**Finding the strain along [100] under uniaxial stress at which ZrHf2NbO8 (Pmm2) reaches a given volume per atom**

I looked for the strain along [100] under uniaxial stress at which the volume per atom of ZrHf2NbO8 (Pmm2) comes to 10.74 Å³, within 0.01 Å³, using PET-OMAD-S in UPET. The setup allows runs at -1, 0, +1 and +2 % and at no other settings.

At 0 %, the first run gives 10.78 Å³.

The value so far is too high. Since stretching a crystal usually gives it more volume, the next run was -1 %, which gave 10.75 Å³.

This meets the target of 10.74 Å³ within the tolerance, and the search stops after two runs.